Finding the biaxial strain in the (001) plane that gives TiAs (rock salt) the maximum zone-centre phonon frequency without LO shift we want

So, for TiAs (rock salt): which biaxial strain in the (001) plane brings its maximum zone-centre phonon frequency without LO shift to 309.61 cm⁻¹, to within 4.00 cm⁻¹? We'll work it out with optB88-vdW, using CP2K 2026.2. We can only run it at -4.5, -3, -1.5 and 0 %, so those are the settings to pick from.

We start at -4.5 % and get 336.72 cm⁻¹. Too high on the first try, and that was at the end of the range, so there is nothing further in that direction. We go to -1.5 %, which comes out at 281.22 cm⁻¹.

The linear estimate from the last two runs puts the target at about -3.0 %. At -3 %, the nearest option, we get 308.48 cm⁻¹. That lands inside the tolerance around the target of 309.61 cm⁻¹, so we stop.